At which biaxial strain in the (001) plane does the density of Nb6As5P (C2) reach 7.483 g/cm³, within 0.020 g/cm³? Calculations with PBE in CP2K 2026.2 answer this. The available settings are 0, +1, +2 and +3 %. No others can be used.

First, a run at +2 %. It gives 7.378 g/cm³. The current result is too low. Because stretching a crystal usually lowers its density, the search turned to +1 %, which gave 7.495 g/cm³. This is close enough to the target of 7.483 g/cm³. The search stops here.